Target: an estimated Vickers hardness of 5.47 GPa (within 0.30 GPa) among 12 crystals that contain indium. Candidates are calculated one at a time with PET-MAD-S 1.6 using UPET. Earlier calculations provide the mean nearest-neighbour distance for all candidates, as shown here.

```
candidate	mean nearest-neighbour distance (Å)
Ga3InSb4 (P3m1)	2.6785
Al4GaInN6 (Pm)	1.9103
AlGa6InSb6As2 (Imm2)	2.5941
GaIn2SbAs2 (I-4m2)	2.6052
Ga2In3As2P3 (Cm)	2.4522
GaIn5SbP5 (Pmm2)	2.5421
Al2In4Sb4PN (P-4m2)	2.5446
Ga2InAs3 (P3m1)	2.4815
In6AsN5 (Cm)	2.1975
Ga3In2AsN4 (P1)	2.0519
In4AsN3 (P-43m)	2.2554
Al3In4P7 (R3m)	2.4395
```

In earlier results for crystals that contain indium, those whose mean nearest-neighbour distance is larger mostly have a lower estimated Vickers hardness. The selection follows this rule, restricted to crystals that contain indium. First candidate: AlGa6InSb6As2, giving 4.24 GPa. Below target, so a smaller mean nearest-neighbour distance is needed. GaIn5SbP5, at 2.5421 Å, gives 4.45 GPa. Drawing a straight line through the last two results gives a mean nearest-neighbour distance near 2.2895 Å. In4AsN3, with 2.2554 Å, is the closest left and gives 6.25 GPa. A linear estimate through the last two points gives a mean nearest-neighbour distance of about 2.3796 Å, so Al3In4P7, at 2.4395 Å, is next. It yields 5.49 GPa. This crystal is the one sought, and the search ends after four runs.